**A worked example: biaxial strain in the (001) plane and the in-plane stress of AgIO4 (I-42m)**

For AgIO4 (I-42m), we look for the biaxial strain in the (001) plane that gives an in-plane stress of 1.15 GPa (within 0.10 GPa). Calculations with PBE+D3(BJ) in VASP 6.6.1 will tell us. Our choice is limited to -2, -1, +1 and +2 %. Any other setting is outside what we can compute.

Run one, at −2 %, gives −1.48 GPa.

Physics tells us that more stretching needs more tensile stress. The value is too low, so we step to +1 %. The result is 0.61 GPa.

From a straight line through the last two results, we expect the target near +1.8 %. The nearest setting on offer is +2 %. There we get 1.15 GPa.

That meets the tolerance. No further runs are needed.